# Searching crystals of space group Cmcm for a target effective electron mass

We want to find, among 9 crystals of space group Cmcm, one with an effective electron mass of 0.71 mₑ give or take 0.03 mₑ. Each candidate is calculated in turn using VASP with rev-vdW-DF2.

Here is the band gap for each candidate, as found in earlier calculations.

| candidate | band gap (eV) |
|---|---|
| YGaBN3 | 0.611 |
| AlIn2N3 | 0.555 |
| AlGaBN3 | 2.351 |
| PbTe | 0.610 |
| CoBr2Cl | 0.649 |
| Pb3SeO6 | 1.770 |
| Pb3SO6 | 2.657 |
| GaB2N3 | 2.439 |
| GaInBN3 | 0.709 |

In earlier results for crystals of space group Cmcm, the effective electron mass was mostly larger where the band gap was larger. We use that to pick the next candidate. The first candidate is AlGaBN3, and its effective electron mass comes out at 0.38 mₑ. The result is below the target. Next is Pb3SO6, whose band gap is larger at 2.657 eV, and it comes out at 0.83 mₑ. A linear estimate from the last two results points to a band gap of roughly 2.575 eV. We take GaB2N3, at 2.439 eV the nearest one left, and obtain 0.53 mₑ. This is where the search stops. Judging by the results and the guiding rule, a matching crystal would have a band gap somewhere between 2.439 eV and 2.657 eV. Among the candidates not yet tried, none lies there. The closest result so far is 0.83 mₑ, for Pb3SO6.